Search for the strain along [0001] under uniaxial stress that gives Ge3Sn (P3m1) a target transverse strain

The question is at which strain along [0001] under uniaxial stress the transverse strain of Ge3Sn (P3m1) reaches 0.8 %, within 0.1 %. Calculations with GFN1-xTB in tblite answer it. No runs can be made at settings other than -2.4, -1.2, +1.2 and +2.4 %.

The search starts at +2.4 %. The result is -0.9 %. The last result was too low. It follows from physics that a crystal that is stretched in one direction usually shrinks across it. The search accordingly proceeds to -1.2 %. The run gives 0.4 %. Drawing a straight line through the last two runs puts the target at about -2.3 %. The run is made at -2.4 %, as close as possible. It gives 0.7 %. The condition is fulfilled. No further runs are needed.

The table that follows records each run of the procedure above in its order of execution.

```json
[
  {"strain (%)": 2.4, "transverse strain (%)": -0.9},
  {"strain (%)": -1.2, "transverse strain (%)": 0.4},
  {"strain (%)": -2.4, "transverse strain (%)": 0.7}
]
```